A crystal with the wanted longitudinal speed of sound among crystals that contain tin

This entry follows a search through 8 crystals that contain tin for a longitudinal speed of sound of 3.7 km/s, within 0.2 km/s. Each candidate is calculated in turn with PBEsol, using Quantum ESPRESSO 7.5. Earlier calculations have already provided the mean nearest-neighbour distance for all candidates. They are:

| candidate | structure | mean nearest-neighbour distance (Å) |
|---|---|---|
| SiSnC2 | P3m1 | 1.972 |
| Cu3Sn | Cu3Au type | 2.696 |
| SnPb3Te4 | Pm-3m | 3.198 |
| SnSiO4 | F-43m | 1.663 |
| ZrHfNi2Sn2 | P-4m2 | 2.623 |
| SnSiO4 | Pnc2 | 1.791 |
| Ge3Sn | P-4m2 | 2.524 |
| SnO | rock salt | 2.517 |

In earlier results for crystals that contain tin, the ones with a larger mean nearest-neighbour distance have mostly had a lower longitudinal speed of sound. We use this to pick the next candidate.

We start with SnSiO4 (F-43m), which gives 7.4 km/s.

Since that is too high, we pick Cu3Sn, whose mean nearest-neighbour distance is larger at 2.696 Å. Its result is 4.6 km/s.

The last two results, joined by a straight line, point to a mean nearest-neighbour distance near 3.028 Å. Of the remaining crystals, SnPb3Te4 fits best (3.198 Å). Its result is 3.2 km/s.

No match this time. For the target (3.7 km/s), the results and the selection rule point to a mean nearest-neighbour distance somewhere between 2.696 Å and 3.198 Å, and none of the candidates left to try lies there. Closest so far: SnPb3Te4, with 3.2 km/s.